# A target density among crystals of the WC type

Among 14 crystals of the WC type, the aim is to find one whose density equals 5.15 g/cm³ to within 0.40 g/cm³. Candidates are calculated one after another with PBEsol in the unnamed plane-wave code.

The following table gives the known mean atomic mass of every candidate.

```
candidate  mean atomic mass (u)
TiAl                      37.42
TaN                       97.48
BiP                      119.98
MoP                       63.46
TiAu                     122.42
TiS                       39.96
SiO                       22.04
TaAs                     127.94
PbSe                     143.09
AlSn                      72.85
AgAu                     152.42
BaBe                      73.17
NbP                       61.94
SrO                       51.81
```

Among crystals of the WC type, a higher mean atomic mass mostly goes with a higher density, according to earlier results. The search makes use of this.

For PbSe, the first candidate, the calculation gives 8.30 g/cm³. The result lies above the target. The search therefore moves to BiP, whose mean atomic mass is lower at 119.98 u, and obtains 8.29 g/cm³. Too high a value calls for a lower mean atomic mass, so TaN (97.48 u) follows. It gives 15.23 g/cm³. With TaN, the result moved away from the target. The mean atomic mass is therefore not all that counts, and further candidates are needed. Because the result is too high, TiAl is calculated next. Its mean atomic mass of 37.42 u is lower, and it yields 3.83 g/cm³. The last two results, joined by a straight line, point to a mean atomic mass of about 44.37 u. TiS, with 39.96 u, is the closest remaining candidate and gives 4.63 g/cm³. This result is too low, so the next candidate has a higher mean atomic mass: SrO, with 51.81 u. It gives 5.20 g/cm³. This crystal fulfils the condition, which concludes the search.